### Volume per atom across crystals of four elements and choice of a crystal with the wanted value

Using VASP with r2SCAN+D3(BJ), the volume per atom was computed candidate by candidate to find which of 10 crystals of four elements comes to 30.8 Å³ within 0.5 Å³.

Each candidate's mean atomic mass, known before the search, is shown below.

| candidate | mean atomic mass (u) |
|---|---|
| YAl2B3N6 (P-6m2) | 22 |
| W2MoSnS8 (P3m1) | 70 |
| In4Te2SeS (P3m1) | 103 |
| W3MoTe4Se4 (Cm) | 123 |
| Al8Te2Se3S3 (Cm) | 50 |
| BiSbTeSe2 (P2/m) | 123 |
| InSbTe2S (R3m) | 105 |
| HfSnTe3S (Pm) | 119 |
| HfSn3Se2S6 (C2/m) | 74 |
| VSnSe2S2 (Pm) | 65 |

Among crystals of four elements, a higher mean atomic mass has mostly gone with a larger volume per atom in earlier results, and the choice of candidates follows this trend.

1. The first candidate is HfSn3Se2S6, with a calculated volume per atom of 23.7 Å³.
2. Since the value falls short, a candidate with a higher mean atomic mass comes next. That is HfSnTe3S (119 u), which gives 30.6 Å³.

The search stops with HfSnTe3S, which gives 30.6 Å³ and so meets the target.